A shear modulus of 120 GPa, to within 3 GPa, is the aim of a search among 8 crystals that contain zirconium. Candidates are calculated one at a time with SevenNet-0+D3(BJ) in SevenNet.

The volume per atom of each candidate is known from earlier calculations and is listed below.

<table>
<tr><th>candidate</th><th>volume per atom (Å³)</th></tr>
<tr><td>Zr3PbO8 (Cmmm)</td><td>13.4</td></tr>
<tr><td>ZrTiCl8 (P2)</td><td>25.6</td></tr>
<tr><td>LaY3Zr4O14 (R-3m)</td><td>13.6</td></tr>
<tr><td>La2ZrPbO6 (P2_1/c)</td><td>16.4</td></tr>
<tr><td>ZrHfSn2S8 (Pm)</td><td>21.8</td></tr>
<tr><td>Zr2HfSiO8 (Immm)</td><td>11.6</td></tr>
<tr><td>ZrSi2GeO8 (Cmm2)</td><td>9.6</td></tr>
<tr><td>ZrHfSiGeO8 (I-4)</td><td>10.2</td></tr>
</table>

For crystals that contain zirconium, a larger volume per atom has mostly been found together with a lower shear modulus. The next candidate is chosen on this basis.

As the first candidate, La2ZrPbO6 is calculated, and its shear modulus comes out as 34 GPa. This is too low, so a crystal with a smaller volume per atom is taken next: ZrSi2GeO8, with 9.6 Å³. It gives 122 GPa. The target value of 120 GPa is reached with this crystal, after two runs in total.